Calculations with r2SCAN in VASP 6.6.1 are used to identify the biaxial strain in the (10-10) plane that brings the in-plane stress of SiC (P6_3mc) to -3.2 GPa, within 0.6 GPa. Only the settings -1, -0.5, +0.5 and +1 % are accessible to calculation.

An initial calculation at +0.5 % yields 2.8 GPa. The result so far is too high. The relation that more stretching needs more tensile stress determines the side on which the search continues, and the calculation at -0.5 % yields -2.9 GPa. The value falls within the accepted tolerance, which brings the search to an end after two runs.